### Picking a crystal by effective electron mass among crystals of four elements

The question is which of 14 crystals of four elements has an effective electron mass of 0.29 mₑ, within 0.07 mₑ. I calculated the effective electron mass with r2SCAN in GPAW 26.7.0, one candidate at a time. Earlier calculations give the following band gap for the candidates:

| candidate | structure | band gap (eV) |
|---|---|---|
| BeCd5Se3S3 | P3m1 | 1.2 |
| HfPbSO2 | P4/mmm | 1.8 |
| La2LuTaO7 | Cmmm | 3.5 |
| TiGeN2O | Cc | 3.0 |
| Zn2Cd4Se3S3 | P3m1 | 1.2 |
| Cd12TeSeS10 | P1 | 1.2 |
| Cd4Bi6ICl | C2 | 0.6 |
| Zr2HfSiO8 | C222 | 3.9 |
| GeSnTeSe | Cm | 0.3 |
| SrTiAl2O6 | P4/mmm | 0.6 |
| Mg3Si2GeN6 | P31m | 1.5 |
| TiSi2SnO8 | Pmmm | 1.8 |
| La2ScTaO7 | Cmmm | 3.1 |
| Ba3MgNb2O9 | P-3m1 | 3.3 |

For crystals of four elements, earlier results suggest that those with a larger band gap mostly have a larger effective electron mass too. That helps narrow down which candidate to try.

The first calculation is for Zn2Cd4Se3S3. It gives 0.14 mₑ. Too low means going to a larger band gap. For Mg3Si2GeN6 (band gap 1.5 eV) the result is 0.28 mₑ. It's within the tolerance, so this is the one. Total: two runs.